Target: an ionisation energy of 4.72 eV within 0.10 eV, among 12 films that contain cadmium. Each candidate is calculated in turn with PBE in CP2K. The structures used had been relaxed with PBEsol. Each candidate's band gap is already known from earlier calculations:

<table>
<tr><th>candidate</th><th>crystal structure</th><th>film</th><th>band gap (eV)</th></tr>
<tr><td>Cd2SnTeSe2(11-20)</td><td>P3m1</td><td>8.4 Å</td><td>0.36</td></tr>
<tr><td>MnCd2S3(010)</td><td>Imm2</td><td>18.1 Å</td><td>0.79</td></tr>
<tr><td>MnCdTeSe(11-20)</td><td>R3m</td><td>8.7 Å</td><td>0.56</td></tr>
<tr><td>Mg2CdO3(010)</td><td>Immm</td><td>4.4 Å</td><td>1.80</td></tr>
<tr><td>TaVCdO6(010)</td><td>Cm</td><td>5.5 Å</td><td>1.99</td></tr>
<tr><td>ZrCdN2(10-10)</td><td>R-3m</td><td>3.8 Å</td><td>0.21</td></tr>
<tr><td>V2Cd2O7(110)</td><td>C2/m</td><td>10.9 Å</td><td>2.65</td></tr>
<tr><td>HgCdTe2(11-20)</td><td>P3m1</td><td>4.6 Å</td><td>2.04</td></tr>
<tr><td>Cd2SnO4(010)</td><td>Pbam</td><td>5.0 Å</td><td>0.91</td></tr>
<tr><td>SrCd2As2(10-11)</td><td>P-3m1</td><td>3.4 Å</td><td>0.79</td></tr>
<tr><td>HfCdO3(11-20)</td><td>R3c</td><td>5.5 Å</td><td>2.13</td></tr>
<tr><td>HfCdAs2O8(100)</td><td>I-4m2</td><td>3.4 Å</td><td>2.00</td></tr>
</table>

In earlier results for films that contain cadmium, band gaps and ionisation energies mostly rise together: a larger band gap usually means a higher ionisation energy. This guides the choice. The first candidate, MnCd2S3(010), gives 5.15 eV. Above the target, so a smaller band gap is tried next. MnCdTeSe(11-20), at 0.56 eV, gives 4.71 eV. This crystal is the one looked for, and the search ends here.